For Mg4SiGeO8 (P3m1), we look for the strain along [0001] under uniaxial stress that brings the effective hole mass to 6.0 mₑ, within 0.1 mₑ. The runs are done with GLLB-SC in GPAW 26.7.0. The geometries are those obtained by relaxing each crystal with r2SCAN. Runs can only be done at -1.6, -0.8, 0, +0.8 and +1.6 %. Nothing in between is available.

A first run at +1.6 % gives a value of 7.2 mₑ. With the first run at an extreme setting giving too high a value, there was only one way to go, and +0.8 % was run next, giving 6.4 mₑ. The target is still ahead in the same direction. At −0.8 %, the result is 5.2 mₑ. A straight line through the two latest runs crosses the target at about +0.27 %. The run at 0 %, nearest to this, gives 5.7 mₑ. No available setting meets the tolerance. The neighbours 0 % and +0.8 % bracket 6.0 mₑ, and of these 0 % comes closest at 5.7 mₑ. Linear interpolation puts the target near +0.34 %.